Calculations with PET-MAD-S 1.6 in UPET show at which strain along [0001] under uniaxial stress the volume per atom of La2O3 (P-3m1) comes to 16.057 Å³, within 0.020 Å³. Only the settings -3.6, -2.4, -1.2 and 0 % are available for runs.

At 0 %, the first run yields 16.293 Å³. A value that is too high calls for a change of setting. Since stretching a crystal usually gives it more volume, the change went toward -1.2 %. This gave 16.198 Å³. The direction was right, the step too short. A run at -2.4 % goes further and gives 16.101 Å³. This moved toward the target, but not far enough. We go further, to -3.6 %. The result is 16.007 Å³. The search stops here with no match. The results for -3.6 % and -2.4 % enclose the target of 16.057 Å³, but neither is close enough. Of the two, -2.4 % is closer, with 16.101 Å³. A linear estimate puts the target at about -3.0 %.